**Crystals of space group P3m1 screened for a given minimum optical phonon frequency**

The question was which of 13 crystals of space group P3m1 would give a minimum optical phonon frequency of 159.95 cm⁻¹, with a tolerance of 6.00 cm⁻¹. Candidates were calculated one after the other with PBE+D3 in GPAW 26.7.0.

The following table lists the mean atomic mass, already known for each candidate.

| candidate | mean atomic mass (u) |
|---|---|
| Ga4Te3S | 87 |
| Ga2AsP | 61 |
| In2AsP | 84 |
| GaAlAs2 | 62 |
| InBSbAs | 81 |
| ZnCdTe2 | 108 |
| ZnCdSe2 | 84 |
| Al4Se3S | 47 |
| AlGaSbAs | 73 |
| ZnSiN2 | 30 |
| Cd2SeS | 84 |
| GeSeS | 61 |
| GaAlN2 | 31 |

Earlier results for crystals of space group P3m1 showed that those with a higher mean atomic mass mostly had a lower minimum optical phonon frequency, and this guided the choice of candidates.

1. The calculation for the first candidate, In2AsP, gave 42.19 cm⁻¹.
2. Since the value was too low, the next candidate had a lower mean atomic mass. This was ZnSiN2, with a mean atomic mass of 30 u, and it gave 160.12 cm⁻¹.

This crystal met the requirement, and no further candidates were checked.